Finding the biaxial strain in the (001) plane that gives Co2NiRh (Pmm2) a target mean nearest-neighbour distance

At which biaxial strain in the (001) plane does Co2NiRh (Pmm2) attain a mean nearest-neighbour distance of 2.510 Å, within 0.001 Å? MACE-MPA-0 calculations in MACE address this. The accessible settings are limited to -0.75, 0, +0.75 and +1.5 %.

A first calculation at 0 % returns 2.517 Å. Physical reasoning sets the next step: stretching a crystal usually moves its atoms apart. As the value is too high, the search continues at -0.75 % and obtains 2.510 Å. This lies within the tolerance of the target, so the search ends after two runs.